The task is to find, among 10 crystals that contain gallium, one with a formation energy of −0.3280 eV/atom within 0.0300 eV/atom. Candidates are calculated one by one with PBE in VASP. The volume per atom of each candidate is known from earlier calculations and is listed below.

```
candidate,volume per atom (Å³)
YScGaN3 (Pm),12.3
GaIn2N3 (Cmc2_1),14.5
Tb2Y4GaNi2 (Immm),24.8
GaInSbP (I-4m2),28.2
Dy8AlGa2Co (Cmc2_1),25.3
Ca6GaAu (C2/m),33.3
AlGaInAs3 (Imm2),25.5
Al2Ga2Pd7 (P-6m2),15.9
AlGa2N3 (Cmc2_1),11.4
GaAlAs2 (Ima2),23.6
```

For crystals that contain gallium, earlier results link a larger volume per atom to a higher formation energy in most cases. The choice of the next candidate follows this trend. The search starts with GaAlAs2, which gives −0.4147 eV/atom. Too low, so the search moves to a larger volume per atom. The choice is AlGaInAs3, with 25.5 Å³, which gives −0.3398 eV/atom. This crystal meets the target of −0.3280 eV/atom within the tolerance and is the one that was looked for.